Picking one of the crystals of space group P3m1 by its Drude plasma energy

We look for a crystal with a Drude plasma energy of 6.0 eV, within 0.2 eV. There are 14 crystals of space group P3m1 to choose from. Each candidate is calculated on its own, with PBEsol in the unnamed plane-wave code. Earlier calculations give the Fermi velocity of each candidate. The table lists them.

```
candidate	mean Fermi velocity (×10⁵ m/s)
TaWGe	4.507
Ti2CuAg	2.038
HfMoPC	3.198
AlRh	4.730
AlNiRu	2.420
VWMoC	2.689
AuPdSnSb	8.652
Cu2AuSn	9.212
AlCuPt2	6.170
InAgAuSn	10.576
TaNbC	3.448
ZrWC	2.129
Cu2AgRu	4.202
TaMoN	5.630
```

This rule holds for crystals of space group P3m1 in earlier results: if the Fermi velocity is higher, the Drude plasma energy is mostly higher too. It guides the search.

We start with VWMoC. Its Drude plasma energy comes out as 4.6 eV.

The result is too low, so we go to a higher Fermi velocity. The next candidate is AlRh (Fermi velocity 4.730 ×10⁵ m/s). We get 5.9 eV.

This is the crystal we were looking for.